The question was which of 16 crystals with the cubic perovskite structure reaches an elastic constant C11 of 318 GPa within 10 GPa, and we answered it by calculating one candidate at a time with r2SCAN in VASP.

Earlier calculations provide the formation energy for the candidates, as summarised in the table.

```json
[
  {"candidate": "CsGeBr3", "formation energy (eV/atom)": -1.34},
  {"candidate": "TlPbBr3", "formation energy (eV/atom)": -1.04},
  {"candidate": "BaRuO3", "formation energy (eV/atom)": -2.06},
  {"candidate": "CsCdBr3", "formation energy (eV/atom)": -1.58},
  {"candidate": "BaZrO3", "formation energy (eV/atom)": -3.65},
  {"candidate": "SrTiO3", "formation energy (eV/atom)": -3.50},
  {"candidate": "CsSnI3", "formation energy (eV/atom)": -1.18},
  {"candidate": "CsCdI3", "formation energy (eV/atom)": -1.27},
  {"candidate": "NaSbO3", "formation energy (eV/atom)": -1.72},
  {"candidate": "AlInO3", "formation energy (eV/atom)": -2.14},
  {"candidate": "SrZrO3", "formation energy (eV/atom)": -3.60},
  {"candidate": "BaWO3", "formation energy (eV/atom)": -2.59},
  {"candidate": "NbPbO3", "formation energy (eV/atom)": -2.22},
  {"candidate": "HfPbO3", "formation energy (eV/atom)": -2.83},
  {"candidate": "CsNbO3", "formation energy (eV/atom)": -2.52},
  {"candidate": "CsPbI3", "formation energy (eV/atom)": -1.31}
]
```

Earlier results for crystals with the cubic perovskite structure show that those with a higher formation energy mostly have a lower elastic constant C11, which guides the choice among these candidates.

For TlPbBr3, the first candidate, the elastic constant C11 is 56 GPa.

Since the result is too low, we chose CsNbO3, whose formation energy is lower at -2.52 eV/atom, and obtained 350 GPa.

A linear estimate from the last two results points to a formation energy of about -2.36 eV/atom. Among those left, NbPbO3 (-2.22 eV/atom) is closest, with a result of 346 GPa.

The result exceeds the target, so the next choice was BaRuO3, with its higher formation energy of -2.06 eV/atom. It gives 305 GPa.

A straight line through the last two results puts the target at a formation energy of about -2.11 eV/atom. Of the remaining candidates, AlInO3 (-2.14 eV/atom) comes nearest, and it gives 326 GPa.

This is within the tolerance, so the crystal sought has been found after five runs.